# Determination of the biaxial strain in the (010) plane that gives AlGaPN (Pmm2) a specified in-plane stress

At which biaxial strain in the (010) plane does the in-plane stress of AlGaPN (Pmm2) come to -0.798 GPa, within 0.200 GPa? Calculations with MACE-MPA-0, performed in MACE, are used to answer this. Calculations are available only at the following settings: -1, -0.5, +0.5 and +1 %.

The starting point is +1 %. The result there is 1.845 GPa. At this stage the result is too high. It is known that more stretching needs more tensile stress. The search therefore moves to +0.5 %, where the value is 0.917 GPa. The linear estimate based on the last two runs is approximately -0.42 %. The closest setting that can be used is -0.5 %, and it yields -0.895 GPa. This is within the tolerance of the target, and the search ends.